We search among 13 point defects in crystals that contain germanium for one with a change in volume per atom of 0.636 %. A difference of 0.100 % is allowed. Each candidate is calculated in turn with GFN1-xTB in tblite 0.8.0. The distance to the site's neighbours of every candidate is known from earlier calculations. Here they are.

| candidate | crystal structure | defect | mean distance to neighbours (Å) |
|---|---|---|---|
| Ge3Sn | R3m | As-doped, cell of 28 atoms | 2.6090 |
| Ge3Sn2 | Cm | 5.56% Sb | 2.8072 |
| Si5Ge7Sn2 | Imm2 | B-doped, cell of 28 atoms | 2.2413 |
| Si5GeN8 | R-3m | Ga-doped, cell of 28 atoms | 2.0620 |
| SiGe3 | P3m1 | Al-doped, cell of 32 atoms | 2.4748 |
| Si2Ge13Sn | P3m1 | Bi-doped, cell of 48 atoms | 2.7730 |
| Si4Ge3Sn3 | R3m | 8.33% P | 2.5098 |
| Ge7Sn | R3m | Sb-doped, cell of 32 atoms | 2.6822 |
| Si5Ge3Sn2 | R3m | 11.1% As | 2.5697 |
| Si4Ge5Sn | Cm | As-doped, cell of 30 atoms | 2.5186 |
| Ge3C5 | P-43m | B-doped, cell of 64 atoms | 1.7538 |
| GeSn | Imm2 | P-doped, cell of 30 atoms | 2.5539 |
| Si4Ge3Sn | Pm | 16.7% Bi | 2.6834 |

For point defects in crystals that contain germanium, earlier results link distance to the site's neighbours and change in volume per atom. Where the distance to the site's neighbours is larger, the change in volume per atom is mostly larger too. This helps us pick candidates.

Our first choice is B-doped Ge3C5. The calculated change in volume per atom is -1.744 %. The result is too low. A crystal with a larger distance to the site's neighbours should help. We choose B-doped Si5Ge7Sn2, at 2.2413 Å, and get -2.861 %. This goes against our guide. The result for B-doped Si5Ge7Sn2 is further from the target. Clearly the distance to the site's neighbours does not decide everything. The search goes on. To bring the value up, the next candidate has a larger distance to the site's neighbours: Ge3Sn2 with 5.56% Sb (2.8072 Å). It returns 1.168 %. A linear estimate through the two most recent results gives a distance to the site's neighbours of about 2.7325 Å. Of the candidates still available, Bi-doped Si2Ge13Sn lies nearest at 2.7730 Å, and its result is 0.959 %. Too high. We need a smaller distance to the site's neighbours, so we take Si4Ge3Sn with 16.7% Bi (2.6834 Å). It gives 2.968 %. The result for Si4Ge3Sn with 16.7% Bi moved away from the target, against the rule of thumb. So the distance to the site's neighbours is not all that counts. We continue the search. Being above the target, this pointed towards a smaller distance to the site's neighbours, so I took Al-doped SiGe3 next, with a distance to the site's neighbours of 2.4748 Å, and got 0.670 %. The result is close enough to 0.636 %, and the search stops here.